## Control of the ionisation energy of MoO3 (single layer) by biaxial strain in its plane

PBE+SOC calculations with SIESTA locate the biaxial strain in its plane giving MoO3 (single layer) an ionisation energy of 8.057 eV (tolerance 0.009 eV). The underlying crystal structures were obtained by relaxation with PBEsol. Calculations are available only at -1.5, -0.75, 0, +0.75 and +1.5 %.

At -0.75 %, the result is 8.107 eV. Too high, but the trend is not yet known. A second run at -1.5 % yields 8.063 eV. This meets the target of 8.057 eV within tolerance, ending the search after two runs.